For AlInAsP (P3m1), which strain along [11-20] under uniaxial stress brings the volume per atom to 24.68 Å³, within 0.03 Å³? We calculate it with PET-MAD-S 1.6, using UPET. Only 0, +1.5, +3 and +4.5 % are possible settings for a run here.

We start at 0 % and get 24.29 Å³. The value so far is too low. Since stretching a crystal usually gives it more volume, the next setting to try is +1.5 %, and it gives 24.46 Å³.

Fit a straight line to the last two results and the target lands at roughly +3.4 %. At +3 %, the nearest setting, we get 24.62 Å³. That step went the right way but not far enough, so we go on to +4.5 %. It gives 24.78 Å³. The target 24.68 Å³ falls between the results for +3 % and +4.5 %, which sit next to each other in the list of settings. Both miss the tolerance. The best we can do is +3 %, with 24.62 Å³. Interpolating linearly, the target would be hit at about +3.6 %.